I ask at which pressure the volume per atom of CS14 (R-3m) reaches 25.9 Å³, within 0.2 Å³, and answer this with HSE06+D3 calculations in VASP. Only the settings 0, 0.5, 1 and 2 GPa could be computed, so the answer has to be chosen from among them.

The initial run at 0 GPa gives a value of 27.9 Å³. At this point my result was too high. It is known that pressure lowers the volume per atom, so the next setting I chose was 0.5 GPa, and it yielded 26.0 Å³. The result agrees with 25.9 Å³ within the tolerance, which concluded the search. In total I made two runs.